The question is at which pressure the change in volume per atom of Ag (bcc) reaches -7.2 %, within 0.3 %. I approached it with MACE-MPA-0 calculations in MACE. No settings other than 2.5, 5, 7.5 and 10 GPa can be used for the runs.

At 5 GPa, the calculation gives -5.2 %. Too high, but with only one run the direction is unknown. A run at 7.5 GPa gave -7.3 %. That is close enough to the target of -7.2 %, and the search concludes after two runs.